r2SCAN calculations in GPAW 26.7.0 are used to find, among 8 point defects in crystals that contain aluminium, one with a maximum gap near the Fermi level of 1.80 eV. A result within 0.05 eV counts as a match. Candidates are calculated one by one.

Earlier calculations provide these values of the distance to the site's neighbours:

```
candidate,crystal structure,defect,mean distance to neighbours (Å)
Al2B3N5,Cm,20% C,1.56
AlGa2As3,P6_3mc,"Cd-doped, cell of 36 atoms",2.60
AlAs,zinc blende,"Zn-doped, cell of 32 atoms",2.45
AlGa5As5P,P3m1,20% Te,2.71
Al2SbAs,R3m,"Sn-doped, cell of 28 atoms",2.61
InAlN2,Pna2_1,12.5% O,1.86
AlGa2Sb3,Cm,8.33% Te,2.77
Al2AsP,Pm,16.7% S,2.46
```

For point defects in crystals that contain aluminium, the maximum gap near the Fermi level mostly falls as the distance to the site's neighbours rises. Earlier results show this. The choice of the next candidate follows it.

The first run is for InAlN2 with 12.5% O. Its maximum gap near the Fermi level is 1.58 eV.

This is too low. A crystal with a smaller distance to the site's neighbours is next: Al2B3N5 with 20% C, with 1.56 Å. It gives 1.80 eV.

This crystal is the match. The search took two runs.